For HfS2 (CdI2 type), the aim is to find the strain along [11-20] under uniaxial stress at which the volume per atom comes to 22.17 Å³, within 0.02 Å³, using r2SCAN+D3(BJ) calculations in VASP. Within this work, runs are possible at -0.75, 0, +0.75 and +1.5 % and at no other settings.

First, +0.75 % is tried, giving 22.29 Å³.
It is known that stretching a crystal usually gives it more volume. With the present value too high, the next run therefore uses −0.75 %, which yields 22.08 Å³.
From a straight line through the last two points, about −0.11 % should reach the target. Running at the nearest setting, 0 %, gives 22.18 Å³.
Since this result is close enough to the target of 22.17 Å³, the search ends.

The table below lists all runs described above, in the order in which they were carried out.

```
strain (%)  volume per atom (Å³)
0.75                       22.29
−0.75                      22.08
0                          22.18
```